The mean nearest-neighbour distance of GaSb (zinc blende) should reach 2.578 Å, within 0.003 Å. The pressure needed for this is found by LDA calculations in ABINIT 10.8.3. Results can be obtained for 0, 1, 2, 3 and 4 GPa, but not for intermediate or other settings.

A first run at 0 GPa gives 2.618 Å. The current value is too high, and pressure usually brings the atoms closer together. The search therefore moves to 1 GPa, which yields 2.603 Å.

A linear estimate from the last two runs gives about 2.7 GPa. The closest setting available is 3 GPa, which yields 2.577 Å. This is within tolerance of the target, 2.578 Å, and the search ends after three runs.